Goal: a minimum direct gap of 3.824 eV for Si2GeN4 (P2_1/m), within 0.020 eV, by tuning the pressure. Calculations: vdW-DF-C09 in SIESTA. Geometries: relaxed earlier with PBEsol, then kept fixed for these calculations. Runs are possible at 0, 5, 10 and 15 GPa and at no other setting.

First setting tried: 10 GPa. Result: 4.139 eV. Above target. One run is not enough to choose a direction, so next is 15 GPa, giving 4.276 eV. A straight line through the last two runs reaches the target at about -1.5 GPa. The nearest setting available is 0 GPa, which gives 3.827 eV. This is within tolerance, so the search ends after three runs.